Pressure required for a target density of SrZrTi2O6 (P4/mmm)

Target: a density of 5.53 g/cm³ for SrZrTi2O6 (P4/mmm), within 0.02 g/cm³, set by pressure. Runs use r2SCAN in VASP. Calculations are available only at 0, 4, 8, 12 and 16 GPa.

The search begins at 12 GPa, giving 5.61 g/cm³. The value so far is too high. Since pressure raises the density, the next setting is 8 GPa, which gives 5.52 g/cm³. The result is within the tolerance, so the search stops here, after two runs.